**Matching a target substitution energy within mercury-doped crystals**

The question is which of 10 mercury-doped crystals has a substitution energy of 6.34 eV, within 0.30 eV. The substitution energy is calculated with PBEsol in the unnamed plane-wave code, one candidate at a time.

The following table gives, for each candidate, the distance to the site's neighbours obtained in earlier calculations.

```json
[
  {"candidate": "GaCuSe2", "crystal structure": "I-42d", "defect": "Hg-doped, cell of 32 atoms", "mean distance to neighbours (Å)": 2.6082},
  {"candidate": "La2Al3In", "crystal structure": "Pmm2", "defect": "Hg-doped, cell of 24 atoms", "mean distance to neighbours (Å)": 2.7086},
  {"candidate": "Al6GaP7", "crystal structure": "Cm", "defect": "Hg-doped, cell of 42 atoms", "mean distance to neighbours (Å)": 2.5022},
  {"candidate": "Ga4InAs5", "crystal structure": "R3m", "defect": "Hg-doped, cell of 40 atoms", "mean distance to neighbours (Å)": 2.5834},
  {"candidate": "MnAlGe", "crystal structure": "P4/nmm", "defect": "Hg-doped, cell of 24 atoms", "mean distance to neighbours (Å)": 2.7420},
  {"candidate": "Ga3InCu4O8", "crystal structure": "P2/m", "defect": "Hg-doped, cell of 32 atoms", "mean distance to neighbours (Å)": 2.0996},
  {"candidate": "NbAlO4", "crystal structure": "Pbcn", "defect": "Hg-doped, cell of 48 atoms", "mean distance to neighbours (Å)": 2.1885},
  {"candidate": "Ta2AgSb3", "crystal structure": "P-4m2", "defect": "Hg-doped, cell of 24 atoms", "mean distance to neighbours (Å)": 2.8494},
  {"candidate": "InAs", "crystal structure": "rock salt", "defect": "Hg-doped, cell of 32 atoms", "mean distance to neighbours (Å)": 2.8421},
  {"candidate": "LaGaO3", "crystal structure": "R-3c", "defect": "Hg-doped, cell of 30 atoms", "mean distance to neighbours (Å)": 2.1903}
]
```

Within mercury-doped crystals, previous results suggest that a larger distance to the site's neighbours usually comes with a lower substitution energy, so the distance to the site's neighbours serves as a guide.

The crystal Hg-doped Al6GaP7 comes first, and its substitution energy turns out to be 2.30 eV. As the result is too low, the search moves to a smaller distance to the site's neighbours and takes Hg-doped NbAlO4 (2.1885 Å), which comes out at 9.29 eV. That is too high, so a crystal with a larger distance to the site's neighbours is chosen next: Hg-doped LaGaO3, whose distance to the site's neighbours is 2.1903 Å. It gives 6.46 eV. With this the result falls inside the tolerance, which identifies the crystal that was looked for.